The aim is to find, among 8 crystals of the NiAs type, one with a degree of spin polarisation near the Fermi level of 72.71 % (tolerance 2.00 %). Candidates are calculated one by one using PBEsol in VASP 6.6.1. Previous calculations supply the volume per atom of each candidate, shown in the table that follows.

\begin{tabular}{lr}
\hline
candidate & volume per atom (Å³) \\
\hline
GdN & 15.2 \\
CoRu & 12.0 \\
CoPd & 12.8 \\
AlCo & 11.9 \\
CoNi & 10.4 \\
CoAg & 13.8 \\
CoPt & 13.1 \\
FeSi & 10.9 \\
\hline
\end{tabular}

Earlier work on crystals of the NiAs type suggests that their volumes per atom and degrees of spin polarisation near the Fermi level mostly rise together, a larger volume per atom going with a higher degree of spin polarisation near the Fermi level. That guided the selection here.

A first calculation for AlCo returns 22.81 %.

To bring the value up, a candidate with a larger volume per atom is needed. CoAg, whose volume per atom is 13.8 Å³, gives 73.92 %.

The result lies within the tolerance, which makes this the crystal being looked for.